The task is to determine at which share of V replaced by Ta the lattice parameter a of VB2 (P6/mmm) comes to 3.099 Å within 0.005 Å. Each run is a PBE calculation in the unnamed plane-wave code. In this exercise the calculations can be carried out only at the settings 0, 33.3, 66.7 and 100 %, so the answer must be chosen from among these values.

Starting at 66.7 %, we find 3.066 Å. That lies too low, but with only one result we cannot yet tell which way to move. A second run at 33.3 % gives 3.034 Å. Since the value moved away from the target, we go to 100 % on the other side instead and find 3.098 Å. That is close enough to 3.099 Å to meet the tolerance, and the search is therefore finished.